I looked for the biaxial strain in the (100) plane that brings the minimum direct gap of YNbO4 (P2_1) to 4.01 eV, within 0.02 eV, using G0W0@PBE in VASP and trying one setting after another. I should add that the structures used here had already been relaxed with PBEsol. The settings open to us are -2.4, -1.6, -0.8 and 0 %, and no other values can be run.

The first setting was 0 %, with a result of 4.24 eV. With the first run at the very end of the range and its value too high, there was just one direction left to go. -1.6 % came next and gave 4.01 eV. Since this lies within the tolerance, the search was complete after two runs.